**Search over biaxial strain in the (0001) plane for the in-plane stress of ScGaCu2O4 (P-3m1)**

For ScGaCu2O4 (P-3m1), the biaxial strain in the (0001) plane giving an in-plane stress of -8.6 GPa, within 0.7 GPa, was sought. The runs used PBEsol in VASP. Runs were available for -3, -1.5, +1.5 and +3 %, and only for these.

Starting at +1.5 %, the calculation returned 3.4 GPa. -3 % was run next and gave -8.2 GPa. It lay on the side indicated by physics, since more stretching needs more tensile stress and the value so far had been too high. The search ended here, since the result was within the tolerance.